# Search among crystals of space group P-4m2 for a set maximum atomic spin moment

There are 11 crystals of space group P-4m2. We need one with a maximum atomic spin moment of 4.102 μB within 0.100 μB. Each candidate is run separately with PBE in VASP. Earlier calculations give the mean nearest-neighbour distance of each candidate:

| candidate | mean nearest-neighbour distance (Å) |
|---|---|
| La2FeMoGe2 | 2.76 |
| TiNbS4 | 2.45 |
| CrTl2Ni3Se4 | 2.58 |
| MnCdTe2 | 2.76 |
| Co3Ni3Ru2 | 2.54 |
| TiAl2GaSb4 | 2.70 |
| HfTi2TaO8 | 1.98 |
| MgMnSe2 | 2.54 |
| Hf2TiTaO8 | 2.02 |
| Eu3LuCd2Hg2 | 3.29 |
| FeCo3Ni3Ru | 2.50 |

In earlier results for crystals of space group P-4m2, mean nearest-neighbour distance and maximum atomic spin moment mostly rise together. A larger mean nearest-neighbour distance points to a larger maximum atomic spin moment. The next candidate is picked on that basis.

TiNbS4 is calculated first and gives 0.552 μB.

Too low, so we look for a larger mean nearest-neighbour distance. Eu3LuCd2Hg2 has 3.29 Å. It gives 6.617 μB.

Too high. We choose MnCdTe2, with a smaller mean nearest-neighbour distance of 2.76 Å. It gives 4.134 μB.

This is the crystal in question, and the search is done.